### Screening crystals of three elements for a target minimum direct gap

Candidates come from a set of 15 crystals of three elements, and PW91 calculations in Quantum ESPRESSO give the minimum direct gap of each in turn until one reaches 0.9 eV, within 0.1 eV.

Earlier calculations provide the following values of the volume per atom for the candidates.

```
candidate         structure  volume per atom (Å³)
BaTiO3     cubic perovskite                  13.0
Cd2SeS                 P3m1                  27.9
YAlO3                  R-3c                  10.4
Pb2SeS                 Pmm2                  28.6
LiZnSb               P6_3mc                  20.6
BaLiBi                P-6m2                  33.9
ScNiBi         half-Heusler                  20.4
BaSnO3     cubic perovskite                  14.6
SnSiO4                 Cmmm                  10.2
InAlN2                 R-3m                  10.7
LuNbO4                P-4m2                  11.2
PbZrO3                 P4mm                  14.9
SrTiO3     cubic perovskite                  12.2
LiTaO3     cubic perovskite                  12.3
CaTiO3     cubic perovskite                  11.7
```

Earlier results for crystals of three elements show that those with a larger volume per atom mostly have a smaller minimum direct gap. This guides the choice of the next candidate.

A calculation on InAlN2 opens the search and returns 2.1 eV. To bring the result down toward the target, we choose a larger volume per atom: ScNiBi with 20.4 Å³, giving 0.9 eV. This meets the target of 0.9 eV, and the search stops after two runs.